**Finding a target volume per atom among crystals that contain tellurium**

Our goal is a volume per atom of 20.215 Å³, within 0.300 Å³, and the candidates are 12 crystals that contain tellurium. Each is calculated separately with PBEsol using VASP 6.6.1. Each candidate's mean atomic mass, known beforehand, appears in the table that follows.

```
candidate        structure  mean atomic mass (u)
VPt2Te2Se4            C2/m                 112.5
FePb2TeSe2            P3m1                 126.0
La8TeSe2SO8           C2/m                  77.8
Zn2Be3Cd2Te7           R3m                  91.1
Mg2GeTe2O2              Cm                  58.3
CuRh2Te4            spinel                 111.4
Hf5Te4                I4/m                 155.9
Cd5TeS4               R-3m                  81.8
Zn4TeS3                 Cm                  60.7
MgHg3Te4             P-43m                 142.1
TiRuTe        half-Heusler                  92.2
NaPTeH2O3               Cm                  28.9
```

Earlier results for crystals that contain tellurium show that those with a higher mean atomic mass mostly have a larger volume per atom as well. This trend guides the choice of which candidate to try next.

Taking Cd5TeS4 first, we obtain 21.121 Å³. Since the value lies above the target, we turn to a crystal with a lower mean atomic mass, namely La8TeSe2SO8 with 77.8 u, and obtain 20.356 Å³. This crystal is therefore the one the search was looking for.